**Among crystals of two elements, a crystal with the wanted maximum zone-centre phonon frequency without LO shift**

Which of 16 crystals of two elements has a maximum zone-centre phonon frequency without LO shift of 847.8 cm⁻¹, within 10.0 cm⁻¹? To answer this, we run PBE calculations in the unnamed code, one candidate at a time.

The following table shows the mean nearest-neighbour distance of the candidates, which earlier calculations provide.

| candidate | mean nearest-neighbour distance (Å) |
|---|---|
| Ge11C (P3m1) | 2.3663 |
| Pd4C (Pm-3m) | 2.2328 |
| Ni2Pd (P-3m1) | 2.5133 |
| TaW3 (R-3m) | 2.7783 |
| SiGe (R-3m) | 2.4159 |
| Fe3Sn (Fm-3m) | 2.6064 |
| YTe (rock salt) | 3.0846 |
| TiSb (NiAs type) | 2.8123 |
| Pd2Si (antifluorite) | 2.4810 |
| Ge3N4 (P31c) | 1.8523 |
| VSi (Cmmm) | 2.4824 |
| CuSn (NiAs type) | 2.6336 |
| MoN (WC type) | 2.1863 |
| CaRh2 (cubic Laves) | 2.8279 |
| TaGe (zinc blende) | 2.5338 |
| TiCu (NiAs type) | 2.4784 |

Earlier results show a trend for crystals of two elements. When their mean nearest-neighbour distance is larger, their maximum zone-centre phonon frequency without LO shift is mostly lower, so I let this guide the choice.

We start with CuSn, whose maximum zone-centre phonon frequency without LO shift comes out at 218.6 cm⁻¹. To raise the result, we look for a crystal with a smaller mean nearest-neighbour distance. Ge3N4, at 1.8523 Å, gives 851.1 cm⁻¹. The result falls within the tolerance, so this is the crystal the search is after.